I want to find the biaxial strain in the (110) plane at which Sr2ZrTiO6 (I4/m) has a density of 4.957 g/cm³, within 0.020 g/cm³. For this, I run PET-OMat-S calculations in UPET. My calculations are restricted to the settings -3, -1.5, 0, +1.5 and +3 %, so I cannot evaluate any value in between.

Run 1 is at 0 %. It gives 5.161 g/cm³. So far the value is too high. It is known that stretching a crystal usually lowers its density. I therefore choose +3 % as the next setting and obtain 4.945 g/cm³. The result lies within the tolerance. I end the search after two runs.